To find a change in volume per atom of 0.8 % within 0.1 % among 9 point defects in crystals that contain phosphorus, the candidates are calculated one by one with r2SCAN+rVV10 in the unnamed plane-wave code. The distance to the site's neighbours of the candidates, as obtained in earlier calculations, is summarised in the following table.

\begin{tabular}{lrrr}
\hline
candidate & crystal structure & defect & mean distance to neighbours (Å) \\
\hline
RhP2 & P2\_1/c & Ni-doped, cell of 36 atoms & 2.3093 \\
Cr2WP3 & P-6m2 & Nb-doped, cell of 24 atoms & 2.4321 \\
CdGeP2 & I-42d & Ni-doped, cell of 32 atoms & 2.1942 \\
FePS & P2\_1/c & 12.5\% Si & 2.2990 \\
RuP2 & Pnnm & Rh-doped, cell of 24 atoms & 2.3785 \\
Al2GaAsP2 & I-4m2 & 5.56\% Pb & 2.6681 \\
Al5GaAs3P3 & P3m1 & Pb-doped, cell of 48 atoms & 2.6665 \\
BP & R3m & Si-doped, cell of 50 atoms & 1.9204 \\
ZnP2 & Pna2\_1 & As-doped, cell of 24 atoms & 2.3687 \\
\hline
\end{tabular}

For point defects in crystals that contain phosphorus, earlier results indicate that the distance to the site's neighbours and the change in volume per atom mostly rise together: a larger distance to the site's neighbours tends to accompany a larger change in volume per atom. The choice of candidates follows this.

Starting with Ni-doped CdGeP2, the change in volume per atom is found to be −1.3 %. Too low a value calls for a larger distance to the site's neighbours, so Pb-doped Al5GaAs3P3 (2.6665 Å) follows. It gives 1.4 %. Too high a value calls for a smaller distance to the site's neighbours, so Nb-doped Cr2WP3 (2.4321 Å) follows. It gives 2.6 %. Contrary to the rule of thumb, Nb-doped Cr2WP3 lies further from the target than the previous candidate. Other factors besides the distance to the site's neighbours evidently matter, and the search goes on. Because the result is too high, FePS with 12.5% Si is calculated next. Its distance to the site's neighbours of 2.2990 Å is smaller, and it yields 0.9 %. This is the crystal that was looked for, and the search ends.